For ZrH2 (I4/mmm), an elastic constant C11 of 283.2 GPa is wanted, with a tolerance of 5.0 GPa. The pressure is changed from run to run, and the elastic constant C11 is calculated each time with PET-OMAD-S in UPET. The choice of settings is limited, since a run can be set up only at 0, 5, 10 and 15 GPa.

First, the calculation is run at 0 GPa, giving 183.8 GPa.

A value that is too low was found at the first setting, which lies at the edge of the available range. All remaining candidates are on one side of it. 10 GPa is therefore chosen, and the result is 247.0 GPa.

A straight line through the last two runs reaches the target at about 15.7 GPa. The nearest setting available is 15 GPa, where 284.2 GPa is obtained.

The required accuracy has been reached, and the search is finished with three runs.